Using PET-MAD-S 1.6 in UPET 0.3.1, we look for the share of As replaced by P at which CaAgAs (P-62m) has a volume per atom of 21.306 Å³, give or take 0.070 Å³. Calculations are only available at the following settings: 0, 33.3, 66.7 and 100 %.

To begin with, we calculate at 100 % and get 19.954 Å³. A first run at the outermost setting gave a value that was too low. The only way to go from there is toward the other end, so we tried 33.3 % next and got 20.878 Å³. A linear estimate based on the last two runs gives about 2 %. The closest available choice is 0 %, which yields 21.323 Å³. That is inside the tolerance for a target of 21.306 Å³, so we stop after three runs.